This search determines the biaxial strain in the (0001) plane that gives GaAlAs2 (P3m1) a strain normal to the plane of 0.71 % within 0.07 %. Each run is a PBEsol calculation in VASP. The available settings are limited to -1.5, -0.75, +0.75 and +1.5 %.

A first run at -0.75 % yields 0.33 %. The value so far is too low. Since a crystal that is stretched in a plane usually gets thinner across it, the next setting is -1.5 %, which gives 0.68 %. This run is within the tolerance. No further settings are tried.